# Searching among crystals of three elements for a target minimum optical phonon frequency

Using GPAW 26.7.0 with PBEsol, we calculate the minimum optical phonon frequency of one candidate at a time until one of the 12 crystals of three elements comes within 5 cm⁻¹ of 24 cm⁻¹. For each candidate, the bulk modulus is known from previous calculations. We list these values first.

| candidate | structure | bulk modulus (GPa) |
|---|---|---|
| Ga5InAs6 | P3m1 | 65.8 |
| ZrHfS4 | I-4m2 | 57.8 |
| Li2GaPt | F-43m | 91.9 |
| AlRu2Mo | Heusler | 263.6 |
| KSnBi | P6_3mc | 21.5 |
| Sr3SeO2 | P-3m1 | 70.0 |
| Ca4As2O | I4/mmm | 61.5 |
| MgAl2Se4 | spinel | 67.7 |
| Cd2PI | P3m1 | 28.4 |
| HfWC | P3m1 | 251.1 |
| In3As2P | Imm2 | 60.1 |
| Cu3AgO2 | R-3m | 89.4 |

We can use what is known about crystals of three elements. In earlier results, those with a higher bulk modulus mostly had a higher minimum optical phonon frequency, and we choose the next candidate accordingly. We begin with Sr3SeO2, which gives 79 cm⁻¹. The result is above the target, so the next candidate should have a lower bulk modulus. We take KSnBi, whose bulk modulus is 21.5 GPa, and get 27 cm⁻¹. That is within the tolerance, so this crystal is the one we wanted.